Search over 12 crystals that contain silicon for a maximum atomic spin moment of 1.9 μB, to within 0.2 μB. Calculations: PBE+U in VASP 6.6.1, one crystal at a time.

Previously calculated volume per atom per candidate:

<table>
<tr><th>candidate</th><th>structure</th><th>volume per atom (Å³)</th></tr>
<tr><td>K3VSi2O7</td><td>Cmcm</td><td>14.28</td></tr>
<tr><td>Gd3Ni4Si4</td><td>Immm</td><td>16.43</td></tr>
<tr><td>FeAg2SiO4</td><td>Pc</td><td>13.81</td></tr>
<tr><td>FeSi2Pb2O7</td><td>P-42_1m</td><td>15.15</td></tr>
<tr><td>CaNiSi2O6</td><td>C2/c</td><td>11.29</td></tr>
<tr><td>TiCo4SiO8</td><td>P1</td><td>10.42</td></tr>
<tr><td>Gd2TlSi3</td><td>Fddd</td><td>22.30</td></tr>
<tr><td>Eu3Si3Ge2</td><td>P-62c</td><td>25.19</td></tr>
<tr><td>Gd3Pd2SiAs2</td><td>Cmcm</td><td>21.09</td></tr>
<tr><td>GdCo3Si2</td><td>Imma</td><td>13.77</td></tr>
<tr><td>CaFe2Si2O8</td><td>P-3c1</td><td>14.09</td></tr>
<tr><td>KCrSi3O8</td><td>P-1</td><td>13.16</td></tr>
</table>

In earlier results for crystals that contain silicon, a larger maximum atomic spin moment was mostly found together with a larger volume per atom. This steers the choice.

1. First candidate: FeSi2Pb2O7, maximum atomic spin moment 3.7 μB.
2. Too high, so next a crystal with a smaller volume per atom: CaNiSi2O6 (volume per atom 11.29 Å³), which gives 1.8 μB.

This crystal meets the target of 1.9 μB. Search ended after two runs.